### The effective electron mass of crystals of four elements: a screening for a specified value

From a set of 10 crystals of four elements, a crystal with an effective electron mass of 0.6 mₑ, within 0.1 mₑ, is to be found. For this, LMBJ calculations in VASP are carried out on one candidate after another. All calculations used structures that had previously been relaxed with r2SCAN. The table below lists the minimum direct gap of each candidate, as obtained in earlier calculations.

<table>
<tr><th>candidate</th><th>structure</th><th>minimum direct gap (eV)</th></tr>
<tr><td>Si2SnPbO8</td><td>Cmmm</td><td>2.6</td></tr>
<tr><td>BaHfP2O8</td><td>P-3m1</td><td>6.6</td></tr>
<tr><td>BaSrZnP2</td><td>Cmc2_1</td><td>1.5</td></tr>
<tr><td>GaInAu2S4</td><td>I-42m</td><td>0.5</td></tr>
<tr><td>MgCu2GeTe4</td><td>I-42m</td><td>0.5</td></tr>
<tr><td>BaHfSb2O8</td><td>P-3m1</td><td>4.7</td></tr>
<tr><td>Si2GeSnO8</td><td>Cmmm</td><td>4.5</td></tr>
<tr><td>BaSrHgP2</td><td>Cmc2_1</td><td>1.0</td></tr>
<tr><td>Li2GaInS4</td><td>I-42m</td><td>3.4</td></tr>
<tr><td>LiTaCu2S4</td><td>P-42m</td><td>2.4</td></tr>
</table>

The choice of the next candidate is guided by earlier results for crystals of four elements, in which a larger minimum direct gap is mostly accompanied by a larger effective electron mass. The first calculation concerns Li2GaInS4. Its effective electron mass comes out at 0.3 mₑ. To bring the result up, a candidate with a larger minimum direct gap is needed. The next calculation is for BaHfSb2O8, with a minimum direct gap of 4.7 eV, and gives 0.6 mₑ. The result matches the target of 0.6 mₑ within the tolerance, so this crystal is the one sought, found after two runs.